This page records a search for the share of Ag replaced by Na that gives AlAg2BS4 (I-4) a lattice parameter a of 7.735 Å, within 0.050 Å. All runs were made with PBEsol in VASP. Runs may be carried out at 0, 25, 50, 75 and 100 %, and at no other settings.

A first run at 75 % gives 8.493 Å.

The result is too high, and the direction cannot be told from a single run. At 50 %, 8.010 Å is then found.

About 36 % is obtained as a linear estimate from the last two runs. 25 % is the nearest setting available, and 7.856 Å is found there.

The linear estimate from the last two runs is about 5 %. At 0 %, the closest setting available, 7.741 Å is obtained.

Since the tolerance is satisfied, the search stops at this point, after four runs.